This section describes how I searched 12 crystals that contain magnesium for a Young's modulus of 61 GPa (within 7 GPa), computing the Young's modulus for each candidate in turn with MACE-MPA-0 in MACE. Earlier calculations provide the mean nearest-neighbour distance for each candidate, as listed in the following table.

```
candidate             mean nearest-neighbour distance (Å)
Mg2SiO4 (spinel)                                     1.80
MgZn5Se6 (Cm)                                        2.50
MgSiAs2 (R-3m)                                       2.60
Mg3Hg5O8 (Pm)                                        2.10
MgGa2O4 (Imma)                                       1.93
Mg3Hg3SeS5 (P31m)                                    2.52
MgTiO3 (R-3)                                         1.91
MgSi2B2 (Pnnm)                                       2.11
MgRuO3 (R3c)                                         2.00
Mg2ZnHgTe3Se (Aem2)                                  2.67
CaMgGe4O10 (P1)                                      1.84
Mg8Hg4Te7Se4S (P3m1)                                 2.69
```

For crystals that contain magnesium, earlier calculations show that the Young's modulus mostly falls as the mean nearest-neighbour distance rises: a larger mean nearest-neighbour distance usually comes with a lower Young's modulus. This guided my choice.

The first candidate is Mg3Hg3SeS5, whose Young's modulus comes out as 41 GPa. Because this is too low, I picked MgZn5Se6 next, with a smaller mean nearest-neighbour distance (2.50 Å). The calculation yields 61 GPa. This crystal is therefore the one I was looking for.